Which of the crystals that contain molybdenum has the wanted effective hole mass

r2SCAN calculations in the unnamed plane-wave code are run one candidate at a time to find which of 12 crystals that contain molybdenum has an effective hole mass of 0.776 mₑ, within 0.100 mₑ. Values of the band gap from earlier calculations are collected below for all candidates.

\begin{tabular}{lr}
\hline
candidate & band gap (eV) \\
\hline
ZnMoO4 (I4\_1/a) & 2.09 \\
ZnMoN2 (P6\_3/mmc) & 0.48 \\
In2MoO6 (P4\_2/mnm) & 1.34 \\
W3MoSe12 (P4) & 0.67 \\
W2MoO9 (Cmmm) & 0.56 \\
CsLiMoS4 (F-43m) & 1.81 \\
Na4WMoO8 (F-43m) & 4.96 \\
Al2MoO6 (P4\_2/mnm) & 1.22 \\
Ga2MoO6 (P4\_2/mnm) & 1.01 \\
NiMoO4 (Cmcm) & 2.14 \\
LiMoBiO6 (Imma) & 1.82 \\
WMoSe6 (P4/n) & 0.75 \\
\hline
\end{tabular}

Among crystals that contain molybdenum, a larger band gap has mostly gone with a larger effective hole mass in earlier results. The search uses this as a guide. W3MoSe12 is the first candidate. Its effective hole mass is 0.955 mₑ. Too high. Next comes ZnMoN2, whose band gap is smaller at 0.48 eV, and it gives 0.795 mₑ. The search is complete, since this crystal's result is within the tolerance.